### Pressure and the minimum direct gap of NaBr (rock salt): locating a target value

Find the pressure for which the minimum direct gap of NaBr (rock salt) equals 6.0 eV, within 0.1 eV. The calculations use HSE06@PBE and run in GPAW. The atomic positions and cells had already been relaxed with PBEsol. The allowed settings are 0, 1.5, 3 and 6 GPa. We cannot run a calculation at any other setting.

First, a run at 0 GPa. This gives 5.3 eV.
The first run used a setting at one end of the range, and its value is too low. Only settings on one side remain. The next run uses 1.5 GPa. It gives 5.5 eV.
Draw a straight line through the last two results. It meets the target near 5.2 GPa. We run at 6 GPa, the closest setting. The result is 6.0 eV.
The result lies within the tolerance. We are done after three runs.